At which biaxial strain in the (001) plane does the density of SiGeSn2 (P-4m2) come to 5.298 g/cm³, within 0.010 g/cm³? This was determined from LDA calculations in CP2K. Within this study, runs can be made at 0, +1.2, +2.4 and +3.6 % and at no other setting.

A first calculation at +1.2 % results in 5.219 g/cm³.

At this stage the result was too low. It is known that stretching a crystal usually lowers its density, so 0 % was chosen next, giving 5.293 g/cm³.

The result agrees with the target of 5.298 g/cm³ within the tolerance, so the search stopped here.